Adjusting strain along [1-100] under uniaxial stress to reach a target transverse strain in HfS2 (CdI2 type)

This entry records a search for the strain along [1-100] under uniaxial stress at which HfS2 (CdI2 type) has a transverse strain of -0.18 %, to within 0.04 %. All runs use MACE-MPA-0+D3(BJ) in MACE 0.3.16. Calculations could be carried out only at the following settings: -2, -1, +1 and +2 %.

The initial run at -2 % returned 0.42 %. The present result is too high, and because a crystal that is stretched in one direction usually shrinks across it, the appropriate side of the range is clear. The next run, at -1 %, returned 0.20 %. A linear estimate from the last two results places the target near +0.7 %. The run at +1 %, the closest setting available, gave -0.20 %. The result agrees with the target of -0.18 % within the tolerance, so no further runs are needed. The search took three runs.